## Search over thickness of a film with (11-20) faces for a target density of states near the Fermi level in CoCu (WC type)

At which thickness of a film with (11-20) faces does CoCu (WC type) attain a density of states near the Fermi level of 1.067 states/eV per atom, within 0.004 states/eV per atom? The question was addressed by a series of PBEsol calculations in SIESTA. Only the settings 3.7, 4.9, 6.1 and 7.4 Å can be used for the runs.

The first setting tested was 4.9 Å, giving 1.087 states/eV per atom. Being above the target, this value calls for a second run to show which way to go. At 7.4 Å, 1.147 states/eV per atom was obtained. The change went the wrong way, so 3.7 Å was calculated next, on the other side, giving 1.065 states/eV per atom. The required value of 1.067 states/eV per atom is reproduced within the tolerance. No further settings were tried.